Among 14 crystals that contain boron, we seek one whose band gap is 7.8 eV within 0.2 eV, calculating candidates one by one with HSE06@PBE in GPAW. The crystal structures had previously been relaxed with PBEsol.

For each candidate, the mean atomic mass is available beforehand, as shown below.

```
candidate,structure,mean atomic mass (u)
In2BN3,P6_3mc,47.08
Al2BN3,P3m1,17.80
AlBPN,R3m,20.69
BN,wurtzite,12.41
YGa2BN4,Pm,36.90
Al2GaBAs4,P-42m,54.27
Ga3BP4,P-43m,42.98
B6SbAsP4,C222,32.12
B8Sb4AsP3,I-4m2,46.34
AlBN2,C2,16.45
NaBH4,F-43m,6.31
GaB2Sb2As,Imm2,68.30
GaBAs2,R3m,57.59
Al2B2PN3,Pm,18.57
```

In earlier results for crystals that contain boron, the mean atomic masses and band gaps have mostly moved in opposite directions, a higher mean atomic mass usually meaning a smaller band gap. The selection follows this pattern.

The first candidate is Al2BN3, whose band gap comes out at 4.3 eV. As the result falls short of the target, the next candidate should have a lower mean atomic mass. NaBH4, with 6.31 u, yields 7.7 eV. The target of 7.8 eV is matched to within the tolerance, and the search among the crystals stops here.